**The density of states near the Fermi level of Ti (P6/mmm) as a function of thickness of a film with (10-10) faces, and where it hits the target**

At which thickness of a film with (10-10) faces does the density of states near the Fermi level of Ti (P6/mmm) reach 1.305 states/eV per atom, within 0.030 states/eV per atom? We answer this with PBE calculations in Quantum ESPRESSO. The settings available for the runs are 6.6, 10.6, 14.5 and 18.5 Å, and no others.

At 18.5 Å, the first result is 1.137 states/eV per atom. The value from the first run, made at the extreme setting, is too low. With only one direction left, we take 14.5 Å next. The result is 1.206 states/eV per atom. Right direction, but still short. Going on to 10.6 Å gives 1.320 states/eV per atom. That is within the tolerance, and the search ends after three runs.

The table below lists all runs described above, in the order in which they were made.

```
thickness (Å)  DOS within 0.2 eV of the Fermi level (states/eV per atom)
18.5                                                               1.137
14.5                                                               1.206
10.6                                                               1.320
```